We want to find the pressure at which the lattice parameter a of W3MoSe4S4 (Pmm2) reaches 3.2197 Å, within 0.0020 Å. To answer this, we run rev-vdW-DF2 calculations in VASP. We are restricted here to a fixed set of settings, namely 0, 0.5, 1 and 2 GPa.

We begin at 0 GPa, which gives 3.2343 Å. We know that pressure usually shortens the lattice parameters. With the current value too high, this points to 0.5 GPa as the next setting, and the run there gives 3.2294 Å. That step helped, though not enough, so we continue to 2 GPa. The result there is 3.2155 Å. The runs at 0.5 GPa and 2 GPa lie on either side of the target, so we try 1 GPa in between and obtain 3.2247 Å. The search ends without a matching setting. The settings 1 GPa and 2 GPa are neighbours, and the target of 3.2197 Å lies between their results, but neither result falls within the tolerance. The closer of the two is 2 GPa, with 3.2155 Å. A straight line between the two results would reach the target at about 1.54 GPa.